### How pressure controls the volume per atom of Ba2TiTaO6 (Fm-3m)

Calculations in GPAW with r2SCAN are used here. They should find the pressure at which Ba2TiTaO6 (Fm-3m) reaches a volume per atom of 13.16 Å³, within 0.02 Å³. Only a limited set of settings is available. It consists of 0, 1.5, 3 and 4.5 GPa.

Run one is at 0 GPa. It yields 13.38 Å³. Here the result is too high. It is known that pressure lowers the volume per atom. Following this, we try 3 GPa. It yields 13.16 Å³. The result matches 13.16 Å³ within the tolerance. We stop here.